Which of the 12 crystals that contain chlorine has an elastic constant C13 within 1.00 GPa of 5.43 GPa? I calculated the candidates in turn with PET-OMat-S, using UPET 0.3.1.

Earlier calculations provide the formation energy for every candidate, as shown in the following table.

\begin{tabular}{lr}
\hline
candidate & formation energy (eV/atom) \\
\hline
Li4PCl (R-3m) & -1.0261 \\
Cd2SbCl (R-3m) & -0.3399 \\
Bi2SbCl (R-3m) & -0.1253 \\
MgCuPCl (P4/mmm) & -0.4333 \\
KTiAsCl2 (P-6m2) & -1.3007 \\
Sr2SbCl (P3m1) & -1.5999 \\
KSnAsCl2 (P-6m2) & -0.9524 \\
In3BrCl2 (P-6m2) & -0.8792 \\
KHfAsCl2 (P-6m2) & -1.4350 \\
KBa2PCl2 (P-6m2) & -1.7688 \\
LaTaP2Cl2 (R-3m) & -0.7495 \\
Ca2SnPCl3 (P4/mmm) & -1.6442 \\
\hline
\end{tabular}

Earlier results for crystals that contain chlorine show that those with a higher formation energy mostly also have a higher elastic constant C13, and this is used to guide the choice of candidates.

Starting with MgCuPCl, the result is 43.17 GPa.

Since the result is above the target, I chose a crystal with a lower formation energy, namely KBa2PCl2 (-1.7688 eV/atom), which gave 6.05 GPa.

This crystal is accordingly the one that was being looked for, and no further candidates need to be examined.